The aim is to find the biaxial strain in the (0001) plane at which AlN (wurtzite) has a volume per atom of 10.45 Å³ within 0.03 Å³, using LDA calculations in CP2K. Runs are available only at -2, -1, 0, +1 and +2 %.

A first calculation at -2 % yields 9.85 Å³. The last result is too low. Given that stretching a crystal usually gives it more volume, the search continues with -1 %. The result there is 10.00 Å³. A straight line through the last two runs reaches the target at about +2.0 %. The nearest available setting, +2 %, gives 10.43 Å³. This is within the tolerance, and the search ends.